### Selecting among crystals with the Heusler structure by lattice parameter a

Among 13 crystals with the Heusler structure, one is sought whose lattice parameter a is 6.49 Å, within 0.05 Å. Each candidate is calculated in turn, using WC in Quantum ESPRESSO. The mean atomic mass is already known for all candidates. It is given in the table below.

```
candidate,mean atomic mass (u)
MnNi2Sn,72.8
ScCdAg2,93.3
AlFe2W,80.6
TaAlRu2,102.5
LiY2Pt,95.0
VAlFe2,47.4
ZrNi2Sn,81.8
Al2CuRh,55.1
ScInAg2,93.9
Sc2ZnPd,65.4
CrAlFe2,47.7
ZrCo2Sn,82.0
CsK2Bi,105.0
```

For crystals with the Heusler structure, a higher mean atomic mass mostly goes with a larger lattice parameter a. The search uses this as a guide. LiY2Pt is the first candidate. Its lattice parameter a is 6.97 Å. The result is too high. The next candidate is ZrCo2Sn, with a lower mean atomic mass of 82.0 u. It gives 6.21 Å. This lies below the target. A crystal with a higher mean atomic mass is tried next: ScCdAg2, at 93.3 u. The result is 6.65 Å. The search ended without a match. From the results so far and the search rule, the wanted crystal should have a mean atomic mass between 82.0 u and 93.3 u. None of the untried candidates lies in that range. The closest result was that of ScCdAg2, with 6.65 Å.